Which of the crystals that contain phosphorus reaches the wanted density

Using UPET with PET-OMAD-S, the workflow calculates the density of 10 crystals that contain phosphorus one by one until it finds a value of 5.05 g/cm³, within 0.05 g/cm³. The table below gives the mean atomic mass of each candidate, which is available before the search begins.

| candidate | structure | mean atomic mass (u) |
|---|---|---|
| In4B2AsP5 | Pm | 59.2 |
| Ga4As3P | Pmm2 | 66.8 |
| YInPt2P | P4/nmm | 125.0 |
| Ga4InP5 | Imm2 | 54.9 |
| In2AsP | R3m | 83.9 |
| Ga4As3P | Amm2 | 66.8 |
| Al2Ga2P3N | Cm | 37.5 |
| Sc4SbP3 | Pm-3m | 49.3 |
| Y2SbP | P4/mmm | 82.6 |
| CaNi2P2 | I4/mmm | 43.9 |

Earlier results for crystals that contain phosphorus indicate that a higher mean atomic mass mostly goes with a higher density, and the workflow uses this to choose among the candidates.

For Sc4SbP3, the first crystal calculated, the density is 4.14 g/cm³. With the last result too low, In4B2AsP5 is chosen next for its higher mean atomic mass of 59.2 u. Its calculation gives 4.85 g/cm³. Since the result lies below the target, a crystal with a higher mean atomic mass is taken next: Ga4As3P (Pmm2), at 66.8 u, which gives 5.04 g/cm³. With this value the crystal meets the requirement, and no further candidates need to be calculated.